**Identifying a crystal with the required formation energy among crystals that contain germanium**

From a set of 11 crystals that contain germanium, a crystal with a formation energy of -0.4133 eV/atom is sought, with a tolerance of 0.1000 eV/atom. The formation energy is computed for one candidate at a time using MACE-MPA-0 in MACE. Values of the mean nearest-neighbour distance from earlier calculations are available for each candidate and are shown in the table below.

```
candidate	structure	mean nearest-neighbour distance (Å)
Zr2SiGeO8	Cmmm	1.8852
Zr2GeSnO8	P-4m2	2.0169
Al2SiGeO7	Cm	1.7146
MgZnGeO4	C2/m	1.8756
GeSnS2	P4/mmm	2.8269
Pt3IrSi2Ge2	Pm	2.4724
Si4GeSn2CO16	C2	1.6177
In2CuGeO6	P-6m2	1.9722
Ba4GeTe4Se	R3m	3.3516
NiIrGe	P6_3/mmc	2.4704
Hf3Si2GeN8	Pm	1.8498
```

For crystals that contain germanium, previous results indicate that the formation energy is mostly higher where the mean nearest-neighbour distance is larger. The next candidate is chosen on this basis.

Starting with Zr2GeSnO8, the result obtained is -2.4821 eV/atom.

The value lies below the target. The search therefore moves to GeSnS2, whose mean nearest-neighbour distance of 2.8269 Å is larger, and obtains -0.2722 eV/atom.

The target has been exceeded, which calls for a smaller mean nearest-neighbour distance. The next candidate is Pt3IrSi2Ge2, with 2.4724 Å, and the result is -0.5743 eV/atom.

The search ends without a match. Based on the results so far and the rule that guided the search, the wanted crystal should have a mean nearest-neighbour distance between 2.4724 Å and 2.8269 Å, but none of the remaining candidates falls in that interval. After three runs, the closest result was that of GeSnS2, at -0.2722 eV/atom.